To find the share of Mo replaced by Ta at which Mo (bcc) attains a transverse speed of sound of 3.003 km/s, within 0.070 km/s, we performed a series of PBE calculations with VASP. Since runs are possible only at 0, 25, 50, 75 and 100 %, the answer is restricted to these values.

Starting at 75 %, we obtain 2.061 km/s. As this falls short of the target and the direction of the dependence was not yet known, we made a second run at 100 % and obtained 2.034 km/s. As the last step went in the wrong direction, we turned to the other side and calculated at 50 %, which gives 2.399 km/s. The direction of the last step was correct, but its size was insufficient. A run further along, at 0 %, gives 3.423 km/s. Drawing a straight line through the last two points suggests that the target is reached at roughly 21 %. At the nearest available setting, 25 %, the calculation yields 3.000 km/s. This is close enough to the target of 3.003 km/s to fall within the tolerance, which ended the search.

The following table reports each of these runs in turn, following the order in which they were performed.

```json
[
  {"share replaced (%)": 75, "transverse speed of sound (km/s)": 2.061},
  {"share replaced (%)": 100, "transverse speed of sound (km/s)": 2.034},
  {"share replaced (%)": 50, "transverse speed of sound (km/s)": 2.399},
  {"share replaced (%)": 0, "transverse speed of sound (km/s)": 3.423},
  {"share replaced (%)": 25, "transverse speed of sound (km/s)": 3.000}
]
```